# Biaxial strain in its plane required for a target electron affinity in PtSn2Se2S4 (single layer)

Calculations with HSE06@PBE, carried out in GPAW, were used to determine the biaxial strain in its plane at which the electron affinity of PtSn2Se2S4 (single layer) equals 4.654 eV within 0.004 eV. The crystal structures were relaxed beforehand with PBE. Calculations are available only at the following settings: -1.6, -0.8, 0, +0.8 and +1.6 %.

The run at -1.6 %, the first of the series, gives 4.609 eV. A value that is too low at the outermost setting leaves only one direction open. This was the outcome of the first run, and the search continued with -0.8 %, which gave 4.630 eV.

A linear estimate from the last two results places the target near +0.11 %. The closest setting, 0 %, gives 4.651 eV. The search therefore ends, having required three runs in total.